## Finding the biaxial strain in the (0001) plane that gives GeSn (R3m) a chosen strain normal to the plane

The aim is to find the biaxial strain in the (0001) plane that brings the strain normal to the plane of GeSn (R3m) to 1.48 %, to within 0.10 %. Each run is a calculation with GFN1-xTB in tblite. Calculations are available only at -1.6, -0.8, +0.8 and +1.6 %.

A first run at +1.6 % yields -1.33 %. So far the value is too low. It is known that a crystal that is stretched in a plane usually gets thinner across it, and this points to -0.8 % as the next setting. The calculation there gives 0.72 %. A straight line through the last two runs reaches the target at about -1.69 %. The nearest available setting is -1.6 %, which gives 1.49 %. Since the value is now within the tolerance, no further runs are needed. The search took three runs in all.